Using MACE-MPA-0+D3(BJ) in MACE 0.3.16, we calculate the maximum zone-centre phonon frequency without LO shift of 11 crystals that contain indium one after another until one reaches 186 cm⁻¹ within 20 cm⁻¹.

Earlier calculations provide the volume per atom for every candidate, as the following table shows.

```
candidate         volume per atom (Å³)
LaInTe3 (P3m1)                   36.91
ScGaIn2O6 (R3)                   11.86
Y2AlGaIn2N6 (Pm)                 11.94
Ga2In2SbAs3 (Pm)                 27.16
AlIn2AsP2 (P3m1)                 24.57
Ga7InSe8 (P3m1)                  25.30
AlIn2N3 (P3m1)                   13.91
Ga5InP6 (Cm)                     21.22
InSbTe2Se (R3m)                  29.03
InBi3S6 (R3m)                    24.92
GaInS2 (P3m1)                    24.21
```

For crystals that contain indium, earlier results link a larger volume per atom to a lower maximum zone-centre phonon frequency without LO shift in most cases, which directs the search.

1. For Ga2In2SbAs3, the first candidate, we obtain a maximum zone-centre phonon frequency without LO shift of 247 cm⁻¹.
2. Being above the target, this points to a crystal with a larger volume per atom, and InSbTe2Se, at 29.03 Å³, yields 182 cm⁻¹.

With this result, the search finds the crystal that matches the target of 186 cm⁻¹.